# Biaxial strain in the (001) plane as a control on the strain normal to the plane of GaInSb2 (P-4m2)

The target is a strain normal to the plane of -0.46 % for GaInSb2 (P-4m2), within 0.10 %. We calculate with PBE+D3(BJ) in VASP to locate the biaxial strain in the (001) plane that gives it. Runs are available at -1, -0.5, +0.5 and +1 % and at no other setting.

Our first run uses -0.5 % and returns 0.51 %. With the value too high, the study turns to the side that the physics favours, because a crystal that is stretched in a plane usually gets thinner across it. It runs +0.5 % and obtains -0.52 %. The result lies within the tolerance, which ends the search after two runs.